## Searching crystals that contain indium for a given Debye temperature

We have 11 crystals that contain indium and want the one whose Debye temperature is 592.9 K, give or take 20.0 K. Using PET-OMat-S in UPET 0.3.1, we compute the Debye temperature candidate by candidate.

The table below gives the mean atomic mass of each candidate, which is known beforehand.

```
candidate          mean atomic mass (u)
In3SbP2 (Pmm2)                       88
In4BiSbP2 (Pmm2)                    106
TiInAs2 (P3m1)                       78
Ga3InN4 (P3m1)                       48
Ga4In2AsN5 (Cm)                      54
AlGaInN3 (P2_1)                      42
AlGa3InP5 (R3m)                      51
InAgAu4Sn6 (P3m1)                   144
Sc2Ga2InN5 (R-3m)                    41
ScInCu (P6_3/mmc)                    74
Ga4In2As3N3 (Cm)                     65
```

We can use a trend from earlier results. For crystals that contain indium, the Debye temperature is mostly lower where the mean atomic mass is higher.

1. The first candidate is Ga4In2AsN5, and its Debye temperature comes out as 424.1 K.
2. The value is too low. Going to a lower mean atomic mass, the next candidate is Sc2Ga2InN5 at 41 u, giving 594.0 K.

This is the crystal we were looking for, found after two runs.